**Finding the pressure at which Al2AsP (R3m) reaches a target mean nearest-neighbour distance**

Target: a mean nearest-neighbour distance of 2.3629 Å for Al2AsP (R3m), within 0.0020 Å. Setting to vary: pressure. Each value is calculated with LDA in GPAW. The setting is limited to a fixed set. It can take 0, 1.5, 3 and 6 GPa, and nothing in between.

At 6 GPa, the first run gives 2.3279 Å.

So far the value is too low. Physics helps here: pressure usually brings the atoms closer together. The next run therefore uses 1.5 GPa and gives 2.3632 Å. The result lies within the tolerance, so the search is over.